For ZrHfN2 (R-3m), the biaxial strain in the (0001) plane is sought at which the volume per atom equals 11.41 Å³ to within 0.01 Å³. The calculations use PET-OMAD-S in UPET 0.3.1. The runs are restricted to the settings -2.25, -1.5, -0.75 and 0 %. Intermediate values cannot be computed.

At 0 %, the first calculation yields 11.58 Å³. As stretching a crystal usually gives it more volume, and the present result is too high, the setting −1.5 % lies on the appropriate side. Its run gives 11.42 Å³. This agrees with the target of 11.41 Å³ within the tolerance. The search stops.